### Finding the biaxial strain in the (0001) plane that gives AlBiO3 (R3m) its wanted mean nearest-neighbour distance

Calculations with PBE+D3(BJ) in Quantum ESPRESSO tell us at which biaxial strain in the (0001) plane the mean nearest-neighbour distance of AlBiO3 (R3m) equals 1.968 Å within 0.001 Å. Only the settings -1.5, 0, +1.5 and +3 % are available for a run, and the search stays within them.

The first run, at +1.5 %, gives 1.959 Å. At this point the value is too low. The next run uses +3 %, because stretching a crystal usually moves its atoms apart, and it gives 1.968 Å. This lies within the tolerance, so the search stops after two runs.